The question is at which biaxial strain in the (001) plane the minimum direct gap of TaO2F (P4_2/mmc) reaches 4.22 eV, within 0.02 eV. We answer it with HSE06@PBE calculations in GPAW. The atoms sit where a prior PBE relaxation put them. Any run has to use one of -3, -1.5, 0, +1.5 and +3 %. Settings in between are not available.

We start at 0 % and get 4.35 eV. Too high, and with a single point the direction is unclear. A second run at +1.5 % gives 4.26 eV.

Good direction, not there yet. Going further to +3 % gives 4.16 eV. The target 4.22 eV falls between the results for +1.5 % and +3 %, which sit next to each other in the list of settings. Both miss the tolerance. The best we can do is +1.5 %, with 4.26 eV. Interpolating linearly, the target would be hit at about +2.1 %.